**Choosing the strain along [001] under uniaxial stress that gives GeSn2N4 (P2_1/m) a wanted minimum direct gap**

This search concerns GeSn2N4 (P2_1/m) and its minimum direct gap. The target is 0.59 eV, with a tolerance of 0.01 eV. The setting to vary is the strain along [001] under uniaxial stress, and the runs use PBEsol in VASP. Runs can be carried out at -2, -1, 0, +1 and +2 % and at no other settings.

The first run is at 0 %. It gives 0.54 eV.

This value is too low. One run does not show which way to go. A second run is therefore made at +2 %. It gives 0.47 eV.

A straight line through the two latest runs suggests about -1.4 %. The run is made at -1 %, the closest available setting. It gives 0.57 eV.

A linear estimate from the last two runs puts the target near -1.6 %. The closest setting that can be used is -2 %. The run there gives 0.59 eV.

The result falls inside the tolerance. The search is complete.